Here 9 crystals of space group Pm are screened for a Debye temperature of 206.0 K, within 20.0 K. The Debye temperature of each candidate is computed separately with PET-OMAD-S in UPET. For each candidate, the mean nearest-neighbour distance is available from earlier calculations. The table that follows gives these values.

```
candidate,mean nearest-neighbour distance (Å)
Al3GaInB3N8,1.7140
Li6MoSiO8,1.7762
Al3InN4,1.9156
Mg3CdTe4,2.7886
HfTi2MoSi8,2.5024
Si4GeSn2C5,1.9906
Mg2Cd2HgSe4S,2.5625
In4As2PN,2.3833
ZrTiMo2Si8,2.5051
```

Among crystals of space group Pm, a larger mean nearest-neighbour distance mostly goes with a lower Debye temperature, as earlier results show. The search uses this to choose the next candidate.

The search starts with ZrTiMo2Si8, which gives 490.5 K. Since the result is too high, Mg3CdTe4 is chosen next for its larger mean nearest-neighbour distance of 2.7886 Å. It yields 171.3 K. Since the result is too low, Mg2Cd2HgSe4S is chosen next for its smaller mean nearest-neighbour distance of 2.5625 Å. It yields 184.6 K. The three runs did not yield a crystal that meets the target of 206.0 K. On the basis of the results and the search rule, such a crystal would have a mean nearest-neighbour distance between 2.5051 Å and 2.5625 Å. There is no remaining candidate in that range. The closest value obtained was 184.6 K, for Mg2Cd2HgSe4S.